# Density among crystals that contain carbon

The target is a density of 4.6 g/cm³, within 0.4 g/cm³. The candidates are 11 crystals that contain carbon. They are calculated one after the other with AM05 in Quantum ESPRESSO 7.5. Each candidate's mean atomic mass is already available. The table shows it:

| candidate | mean atomic mass (u) |
|---|---|
| Ta2C (CdI2 type) | 124.64 |
| ZrVC2 (P-6m2) | 41.55 |
| Hf2NbC2N (P3m1) | 81.32 |
| NbVC2 (P-6m2) | 41.97 |
| TiCO4 (F-43m) | 20.65 |
| TaMoCO (P3m1) | 76.23 |
| ZrNbCN (P4/mmm) | 52.54 |
| Ti3InC (Pm-3m) | 54.09 |
| HfTa2CN2 (P3m1) | 96.74 |
| HfSiC2 (P6_3mc) | 57.65 |
| TaC (rock salt) | 96.48 |

Among crystals that contain carbon, those with a higher mean atomic mass mostly have a higher density. We use this trend to choose the next candidate. First comes TaMoCO. The calculated density is 11.9 g/cm³. The result is above the target, so we pick a crystal with a lower mean atomic mass. This is TiCO4, with 20.65 u. It yields 2.1 g/cm³. The last two results, joined by a straight line, suggest a mean atomic mass of about 34.83 u. Next is ZrVC2, whose mean atomic mass of 41.55 u comes nearest. It gives 5.4 g/cm³. The search ends without a match. The results so far and the search rule place the wanted mean atomic mass between 20.65 u and 41.55 u. None of the untried candidates falls in that range. The closest result was 5.4 g/cm³, for ZrVC2.